## A crystal with a set effective electron mass among crystals that contain sodium

Looking among 11 crystals that contain sodium for an effective electron mass of 0.23 mₑ within 0.02 mₑ. Effective electron mass is calculated for one candidate at a time, with PBEsol in SIESTA. The minimum direct gap of each candidate is known from earlier calculations.

```
candidate   structure  minimum direct gap (eV)
KNaGeF6         F-43m                      5.6
RbNaH2O2           Pm                      2.5
KNaI2O8          R-3m                      2.4
NaN3             R-3m                      4.2
Na2Zn2O3       P2_1/c                      1.2
NaSbTeSe          R3m                      1.2
Na3InF6         Fm-3m                      4.7
Na2YSe2F         Cmmm                      1.6
Na2CdSnS4       I-42m                      2.1
Na2AgSbBr6      Fm-3m                      1.9
Rb2NaInF6       Fm-3m                      5.3
```

The choice is guided by earlier results for crystals that contain sodium: where the minimum direct gap is larger, the effective electron mass is mostly larger.

1. First candidate: NaN3, effective electron mass 1.55 mₑ.
2. To bring the result down, Na2Zn2O3 was tried, having a smaller minimum direct gap of 1.2 eV. It gives 0.23 mₑ.

This crystal meets the target of 0.23 mₑ within tolerance. Search ends.